At which biaxial strain in the (001) plane does the mean nearest-neighbour distance of Ta3Si3C5 (Cm) reach 1.9420 Å, within 0.0006 Å? We answer this with PBEsol calculations in VASP 6.6.1. Our calculations admit no settings other than 0, +1, +2 and +3 %.

We begin at 0 % and obtain 1.9297 Å. The value so far is too low. Since stretching a crystal usually moves its atoms apart, the next run moves to +1 %, which gives 1.9341 Å.

A straight line through the last two runs reaches the target at about +2.8 %. The nearest available setting is +3 %, and it gives 1.9423 Å. The value falls within the tolerance, which concludes the search.